How a crystal with a target formation energy is picked out from crystals that contain aluminium

Here it is shown how one of 9 crystals that contain aluminium can be found with a formation energy within 0.05 eV/atom of −0.45 eV/atom. Each calculation is made with MACE-MPA-0 in MACE and covers a single candidate.

The table below gives the volume per atom for each candidate, as obtained in earlier calculations.

| candidate | structure | volume per atom (Å³) |
|---|---|---|
| ScAlInN3 | P3m1 | 11.0 |
| Al4Ga4AsP3N4 | R3m | 16.1 |
| TiAl | Pmmm | 16.6 |
| Li4AlGa3O8 | C2 | 11.5 |
| Al3In3Bi2SbAs3 | Cm | 30.3 |
| Ta3AlCo8 | C2/m | 12.4 |
| AlGa2As2N | Pm | 18.8 |
| Sc5Al3N8 | P-6m2 | 12.2 |
| MnAlNi2 | Heusler | 12.2 |

The choice of candidates can be guided by earlier results for crystals that contain aluminium. In those, the formation energy was mostly higher when the volume per atom was larger.

A value of −2.33 eV/atom is obtained for Li4AlGa3O8, the first candidate.

The value is too low. The next candidate is therefore Al3In3Bi2SbAs3, whose volume per atom of 30.3 Å³ is larger, and −0.08 eV/atom is found for it.

This result is too high, so a crystal with a smaller volume per atom is chosen next: TiAl, whose volume per atom is 16.6 Å³. It gives −0.20 eV/atom.

The result lies above the target. For this reason Al4Ga4AsP3N4 is taken next, as its volume per atom is smaller (16.1 Å³). A value of −0.42 eV/atom is obtained.

With this crystal the target is reached, so no further candidates need to be calculated.